The question was which of 10 crystals that contain rhodium had a Debye temperature of 308.21 K, within 7.00 K. The Debye temperature was calculated for one candidate at a time with MACE-MPA-0 in MACE.

Each candidate's mean atomic mass had been known before the search and is given here.

```
candidate    structure  mean atomic mass (u)
Ni4Rh             Immm                  67.5
CoRh         NiAs type                  80.9
Cu2PtRh          I-4m2                 106.3
GaRh5P          P4/mmm                  87.9
CoRh            P4/nmm                  80.9
In3Rh2           P-3m1                 110.1
Eu2Rh4Si3As       Amm2                  87.5
NiRh2             Immm                  88.2
Co3Rh             Pmm2                  69.9
AlCuRh2           Pmm2                  74.1
```

For crystals that contain rhodium, earlier results indicated that the Debye temperature was mostly lower where the mean atomic mass was higher. This rule guided the search.

The first candidate was Eu2Rh4Si3As, whose Debye temperature came out as 331.99 K.

A candidate with a higher mean atomic mass was needed because the result was too high. NiRh2, with 88.2 u, gave 440.70 K.

The value for NiRh2 ran against the rule of thumb. The mean atomic mass was therefore not the only factor. Since the value exceeded the target, the next candidate was In3Rh2, with a higher mean atomic mass of 110.1 u. Its result was 269.50 K.

Drawing a straight line through the previous two results pointed to a mean atomic mass of about 105.1 u. Among those left, Cu2PtRh (106.3 u) was closest. Its result was 305.20 K.

With this result the crystal sought was found, and no further candidates were calculated.